## Finding the biaxial strain in the (001) plane that gives CoCuSi2 (Pmc2_1) the wanted mean nearest-neighbour distance

Task: find the biaxial strain in the (001) plane at which the mean nearest-neighbour distance of CoCuSi2 (Pmc2_1) reaches 2.2812 Å, within 0.0005 Å. We answer this with PBEsol calculations in VASP. Only the settings 0, +0.75, +1.5 and +2.25 % can be used for the runs.

We start at 0 %. The result is 2.2778 Å. With +1.5 % we get 2.2845 Å. We chose this setting because the last value was too low and stretching a crystal usually moves its atoms apart. A straight line through the last two runs reaches the target at about +0.76 %. The nearest available setting is +0.75 %. It gives 2.2811 Å. This lies within the tolerance. The search took three runs.